Which pressure brings the volume per atom of Co4NiGe (P-6m2) to its target value

For Co4NiGe (P-6m2) we set out to find the pressure at which its volume per atom reaches 11.110 Å³, within 0.020 Å³, by calculation with PET-OMat-S in UPET. The calculations could only be carried out at 0, 2.5, 5 and 7.5 GPa, so the answer has to be read from these settings.

A first run at 0 GPa yielded 11.411 Å³. Since pressure lowers the volume per atom, and the value found so far was too high, the search shifted to 5 GPa, where the result was 11.107 Å³.

Since this is within the tolerance, the search was complete. The runs suggest, by interpolation, that the precise value of 11.110 Å³ would be obtained at around 4.95 GPa.